Which of 12 crystals of space group R-3m has an elastic constant C33 of 386.8 GPa, within 9.0 GPa? Candidates are calculated one after another with PBE, run in SIESTA 5.4.2.

The candidates and their mean nearest-neighbour distance, taken from earlier calculations:

| candidate | mean nearest-neighbour distance (Å) |
|---|---|
| KYF4 | 2.32 |
| NiO | 2.10 |
| Ca4Li2CdAg | 3.27 |
| Ca4Li2CdHg | 3.26 |
| BaHgS2 | 2.56 |
| BaHgO2 | 2.17 |
| GeSnN2 | 2.26 |
| BaHgSe2 | 2.70 |
| SrCdF4 | 2.41 |
| LaOF | 2.47 |
| GaN | 1.77 |
| LiCoO2 | 1.98 |

Among crystals of space group R-3m, a larger mean nearest-neighbour distance has mostly gone with a lower elastic constant C33 in earlier results. The choice is guided by this.

The search starts with NiO, for which an elastic constant C33 of 281.0 GPa is obtained. Since the last value falls short of the target, a candidate with a smaller mean nearest-neighbour distance is chosen. GaN (1.77 Å) gives 380.8 GPa. The crystal sought has been found.